### Which of the crystals of space group P6_3mc has the wanted elastic constant C11

This entry searches 10 crystals of space group P6_3mc for one with an elastic constant C11 of 270 GPa, within 10 GPa. Candidates are calculated one by one with PET-OMAD-S in UPET 0.3.1.

Earlier calculations give the mean nearest-neighbour distance of each candidate:

```
candidate	mean nearest-neighbour distance (Å)
VSiC2	1.9033
LiCuSb	2.6152
BeHgS2	2.1903
TiSiC2	1.9209
KGeSb	2.9514
LaCdGe	2.8151
TaInC2	2.0559
TaGaC2	2.0214
NbGaC2	2.0173
HgZnTe2	2.6808
```

For crystals of space group P6_3mc, earlier results indicate that the elastic constant C11 is mostly lower where the mean nearest-neighbour distance is larger. The search uses this to decide which candidate to try.

First candidate: LaCdGe, with 133 GPa. Too low, so the search moves to a smaller mean nearest-neighbour distance. BeHgS2 has 2.1903 Å and gives 91 GPa. For BeHgS2, the value moved the wrong way. The mean nearest-neighbour distance is not the only factor. The search goes on. Since the value is too low, a candidate with a smaller mean nearest-neighbour distance is chosen. VSiC2 (1.9033 Å) gives 374 GPa. A straight line through the last two results puts the target at a mean nearest-neighbour distance of about 2.0088 Å. Of the candidates left, NbGaC2 comes nearest, with 2.0173 Å. It gives 266 GPa. This is the crystal searched for. The search ends.